Search over biaxial strain in the (100) plane for a given mean nearest-neighbour distance of CaMgHN (I4_1md)

The runs below seek the biaxial strain in the (100) plane at which CaMgHN (I4_1md) has a mean nearest-neighbour distance of 2.224 Å, within 0.001 Å. All of them were carried out with PBE in ABINIT. Runs can be carried out at -1.5, -0.75, 0, +0.75 and +1.5 % and at no other settings.

A first calculation at 0 % returns 2.220 Å.

The value so far was too low, and since stretching a crystal usually moves its atoms apart, the search moved to +1.5 %, which gave 2.227 Å.

A straight line through the last two runs reaches the target at about +0.86 %. The nearest available setting is +0.75 %, and the run there gives 2.224 Å.

This meets the target of 2.224 Å within the tolerance, and the search stopped after three runs in total.